## Ta2Nb3C5 (R-3m) and biaxial strain in the (0001) plane: a step-by-step search for a wanted strain normal to the plane

The task is to find the biaxial strain in the (0001) plane at which Ta2Nb3C5 (R-3m) has a strain normal to the plane of 0.33 %, give or take 0.07 %. We use PBE in Quantum ESPRESSO and try one setting after another. Only -1, -0.5, +0.5 and +1 % are available as settings for the runs, and any answer must be chosen from among them.

We begin with a first run at +0.5 %, which gives −0.35 %. With a value that is too low, we can use what physics tells us to pick the next setting. In this case a crystal that is stretched in a plane usually gets thinner across it, which points toward −0.5 %, and that setting gives 0.37 %. This is close enough to 0.33 % to count as a match, so no further runs are needed. In total we made two runs. By interpolating between our results, we find that exactly 0.33 % corresponds to about −0.444 %.